Which of 11 point defects in crystals that contain thallium has a substitution energy of 0.8 eV, within 0.1 eV? We answer this by calculating the substitution energy of one candidate after another with PBE in VASP 6.6.1. Values of distance to the site's neighbours for all candidates, known from earlier calculations, are collected in the table below.

| candidate | crystal structure | defect | mean distance to neighbours (Å) |
|---|---|---|---|
| NbTl3Se4 | I-43m | Mo-doped, cell of 32 atoms | 2.375 |
| ZnGaTlO4 | R3m | Cl-doped, cell of 28 atoms | 2.324 |
| InTlCu2Se4 | I-4 | Pt-doped, cell of 32 atoms | 2.473 |
| Tl | hcp | Pb-doped, −1% biaxial strain in the (0001) plane, cell of 36 atoms | 3.531 |
| Li4La2InTl | R-3m | Si-doped, cell of 32 atoms | 3.021 |
| TlBi2 | P6/mmm | Ag-doped, cell of 36 atoms | 3.617 |
| TlAgSe | Pnma | Cl-doped, cell of 24 atoms | 3.058 |
| LiTlPd2 | I4/mmm | In-doped, cell of 32 atoms | 2.842 |
| Tl6BiSb5 | P-4m2 | Pb-doped, cell of 24 atoms | 3.000 |
| NaTlO2 | R-3m | Cl-doped, cell of 28 atoms | 2.715 |
| InTl | R-3m | Mg-doped, cell of 32 atoms | 3.415 |

Earlier results for point defects in crystals that contain thallium link a larger distance to the site's neighbours to a lower substitution energy in most cases, and the candidates are chosen accordingly.

Ag-doped TlBi2 is calculated first and gives a substitution energy of 0.5 eV.

Since the result falls short of the target, the next candidate has a smaller distance to the site's neighbours. This is Pb-doped Tl (3.531 Å), which gives 0.0 eV.

The value for Pb-doped Tl lies further from the target than expected from the distance to the site's neighbours. This shows that the distance to the site's neighbours is not all that counts. The search proceeds. To raise the result, we select Cl-doped TlAgSe, with a smaller distance to the site's neighbours of 3.058 Å. Its value is -0.1 eV.

With Cl-doped TlAgSe, the result departs further from the target, contrary to expectation. Factors other than the distance to the site's neighbours therefore matter, and we continue. Since the result falls short of the target, the next candidate has a smaller distance to the site's neighbours. This is Pt-doped InTlCu2Se4 (2.473 Å), which gives 1.0 eV.

Drawing a straight line through the last two points gives a distance to the site's neighbours of about 2.579 Å for the target. Cl-doped NaTlO2, with 2.715 Å, is the nearest of those left and gives 0.9 eV.

This crystal meets the target, and no further candidates are examined.